For TiS (WC type), the aim is a volume per atom of 14.57 Å³, within 0.01 Å³, and the strain along [0001] under uniaxial stress needed for it is sought through calculations with PBEsol in SIESTA 5.4.2. Runs could be performed at -2, -1, 0, +1 and +2 % and at no other settings.

To begin with, a run at 0 % gives 14.45 Å³.

Here the value was too low, and stretching a crystal usually gives it more volume. The next setting chosen on that basis was +1 %, giving 14.50 Å³.

A straight line through the last two runs reaches the target at about +2.4 %. The nearest available setting is +2 %, which gives 14.56 Å³.

Since this is within the tolerance of the target value, the search was complete after three runs.